# Choice of share of O replaced by S to reach a specified formation energy for CaTiO3 (I4/mcm)

The aim is to find the share of O replaced by S at which the formation energy of CaTiO3 (I4/mcm) reaches −1.7607 eV/atom, to within 0.0800 eV/atom. This is answered with r2SCAN calculations in the unnamed code. Runs may be carried out at 0, 16.7, 50, 83.3 and 100 %, and at no other settings.

The first run, at 83.3 %, gives −1.9851 eV/atom. The value is too low. With only one point there is no indication of direction, so a second run follows at 50 %, giving −2.5703 eV/atom.

The last two points, joined by a straight line, meet the target at around 96 %. Taking the nearest available setting, 100 %, the result is −1.7608 eV/atom. With −1.7608 eV/atom at 100 %, the target of −1.7607 eV/atom is met. The search is complete after three runs.